Which of 13 crystals that contain chlorine has a band gap of 5.2 eV, within 0.2 eV? To find out, the band gap is calculated with WC in Quantum ESPRESSO, one candidate at a time. Before these calculations, the crystal structures had been relaxed with a different method, r2SCAN.

For every candidate, the mean atomic mass is known in advance and given in the following table.

```
candidate    structure  mean atomic mass (u)
RbS3Cl             R3m                 43.42
RbClO3             R3m                 33.78
Rb12IBr10Cl       C2/m                 82.79
Na3BrCl2        I4/mmm                 36.63
LiAsCl6            R-3                 36.82
RbTlCl3          Fm-3m                 79.24
CsPbBr2Cl       P4/mmm                107.07
CsK2NaCl4         Amm2                 46.99
CsKCl2            Cmcm                 60.73
CsTlCl3          Fm-3m                 88.73
Cs2WCl6          Fm-3m                 73.60
RbSe3Cl            R3m                 71.57
Cs2TeCl6         Fm-3m                 67.35
```

Past results for crystals that contain chlorine suggest that a higher mean atomic mass mostly comes with a smaller band gap. The search leans on that tendency when picking candidates.

The search starts with Cs2WCl6, which gives 0.0 eV.

Since the value is below the target, the search moves to a crystal with a lower mean atomic mass, namely RbClO3 (33.78 u), which gives 5.2 eV.

That falls inside the tolerance, so this is the crystal the search set out to find.